# Search among crystals of four elements for a wanted elastic constant C33

We searched 14 crystals of four elements for one with an elastic constant C33 of 163.9 GPa, within 10.0 GPa, calculating the elastic constant C33 of each candidate in turn with SevenNet-0 in SevenNet 0.13.0. We started from the mean nearest-neighbour distance of the candidates, which earlier calculations had already provided, as given below.

```
candidate,mean nearest-neighbour distance (Å)
Sr2TiNbS6 (P4/mmm),2.5490
ZrTiInN (P-6m2),2.3902
LaYGa2O6 (P-3m1),2.0190
Cd5HgSe2S4 (P3m1),2.5949
Li2TaPO6 (R3),1.8033
ZnAlFe2Co4 (P4/mmm),2.4779
ZrTiMoN3 (I4mm),2.1293
La2VAlO6 (P4/mmm),2.0678
Mg3Cd3Se2S4 (P3m1),2.5322
AlGaIn2S6 (P-6m2),2.4598
La2ScGaO6 (P-6m2),2.0907
Si6GeSnC6 (R3m),1.9450
AlB3P2N2 (P3m1),1.7798
Al3GaIn2P6 (P31m),2.4092
```

For crystals of four elements, earlier results had shown that the mean nearest-neighbour distance and the elastic constant C33 mostly moved in opposite directions, with a larger mean nearest-neighbour distance giving a lower elastic constant C33. We relied on this when choosing.

1. The first candidate was AlB3P2N2, whose elastic constant C33 came out at 370.6 GPa.
2. Because the last result was too high, Al3GaIn2P6, with a larger mean nearest-neighbour distance of 2.4092 Å, was calculated next and gave 134.0 GPa.
3. From the last two results, a linear estimate pointed to a mean nearest-neighbour distance of about 2.3297 Å. Among the remaining candidates, ZrTiInN was closest, with 2.3902 Å, and its result was 197.5 GPa.

The search was closed after three runs without a result. Judging by the computed values and the rule used to choose candidates, the wanted mean nearest-neighbour distance lay between 2.3902 Å and 2.4092 Å. None of the untried candidates had a mean nearest-neighbour distance in that interval. Al3GaIn2P6's value of 134.0 GPa was the closest one reached.